**Finding a target change in volume per atom among point defects in crystals that contain mercury**

This memo tracks a search through 16 point defects in crystals that contain mercury for a change in volume per atom of −1.14 %, within 0.20 %. Each candidate is run separately with SevenNet-l3i5 in SevenNet. Earlier calculations give the following distance to the site's neighbours for each candidate.

| candidate | crystal structure | defect | mean distance to neighbours (Å) |
|---|---|---|---|
| Mg3Zn2HgO6 | C2 | N-doped, cell of 36 atoms | 2.01 |
| ZnCdHgS3 | P3m1 | 8.33% Sb | 2.67 |
| ZnHg4Te5 | R3m | Sb-doped, cell of 30 atoms | 2.77 |
| Hg5Te3Se2 | R3m | Cd-doped, cell of 30 atoms | 2.85 |
| Cu2HgSnSe4 | I-42m | Bi-doped, cell of 40 atoms | 2.79 |
| CuAgHgSiSe4 | I-4 | Zn-doped, cell of 32 atoms | 2.59 |
| CdHgTeSe | R3m | Bi-doped, cell of 28 atoms | 2.89 |
| GaCuHg2Te4 | I-4 | Mg-doped, cell of 40 atoms | 2.81 |
| Zn3HgS4 | P3m1 | 16.7% Au | 2.46 |
| Cu2HgSnTe4 | I-42m | 10% Pb | 3.09 |
| Zn2Hg2SeS3 | P3m1 | Cl-doped, cell of 32 atoms | 2.86 |
| ZnCd2HgTe4 | P3m1 | Sb-doped, cell of 32 atoms | 2.74 |
| CaHgSO | P6_3mc | 12.5% F, +1.6% biaxial strain in the (0001) plane | 2.60 |
| MgZn2HgS4 | P3m1 | 25% N | 2.22 |
| Cd5HgSe5S | R3 | P-doped, cell of 48 atoms | 2.56 |
| GaCuHg2Se4 | I-4 | Ni-doped, cell of 40 atoms | 2.32 |

Earlier work on point defects in crystals that contain mercury gives a useful rule of thumb: larger distance to the site's neighbours, mostly larger change in volume per atom. That is what steers the next pick.

For the first candidate, Mg-doped GaCuHg2Te4, the change in volume per atom is 1.50 %. That is too high, so we move to a crystal with a smaller distance to the site's neighbours: P-doped Cd5HgSe5S, at 2.56 Å. It gives −0.26 %. A straight line through the last two results puts the target at a distance to the site's neighbours of about 2.44 Å. Of the crystals left, Zn3HgS4 with 16.7% Au comes nearest, at 2.46 Å, and it gives 1.82 %. Against the rule of thumb, Zn3HgS4 with 16.7% Au ends up further from the target. Distance to the site's neighbours is only part of the picture, so the search goes on. Since the value is too high, we try MgZn2HgS4 with 25% N, which has a smaller distance to the site's neighbours of 2.22 Å. Result: −10.41 %. The straight line through the two most recent results hits the target at about 2.40 Å in distance to the site's neighbours. Nearest remaining is Ni-doped GaCuHg2Se4, at 2.32 Å, giving −1.28 %. That matches the target of −1.14 %, and the search ends with this crystal.